Tuning the minimum direct gap of AlN (wurtzite) through the thickness of a film with (10-10) faces

Here the task is to find which thickness of a film with (10-10) faces gives AlN (wurtzite) a minimum direct gap of 4.12 eV, within 0.01 eV, and HSE06@PBE calculations in GPAW 26.7.0 do the work. Before any of this, the structures had been relaxed with a different method, PBEsol. What we have to work with is a fixed set of settings, namely 8.1, 10.8, 13.5 and 16.2 Å.

First we try 8.1 Å. That gives 3.88 eV. An extreme setting was tried first, and its value is too low. The search therefore moves to the remaining side, starting with 13.5 Å, which yields 4.07 eV. The last step helped but fell short, so the next run is at 16.2 Å, further along. It gives 4.12 eV. This lands close enough to 4.12 eV, so we are done after three runs.